## Biaxial strain in the (11-20) plane required for a target band gap in GaInAs2 (P3m1)

The question considered is which biaxial strain in the (11-20) plane brings the band gap of GaInAs2 (P3m1) to 0.384 eV, with a tolerance of 0.010 eV. It is answered by mBJ calculations in VASP. All calculations start from structures previously relaxed with PBEsol. Results exist for the settings -0.75, 0, +0.75 and +1.5 % only. Intermediate settings were not computed.

The run at 0 %, the first of the series, gives 0.590 eV. The value is higher than required. A second run, at -0.75 %, is needed to see which way it changes, and it gives 0.593 eV.

Moving in that direction led away from the target. The next calculation, at +0.75 %, gives 0.492 eV. The change was in the correct direction but too small, so the search continues to +1.5 %, which gives 0.388 eV. This value lies within the tolerance of the target, and the search stops after four runs.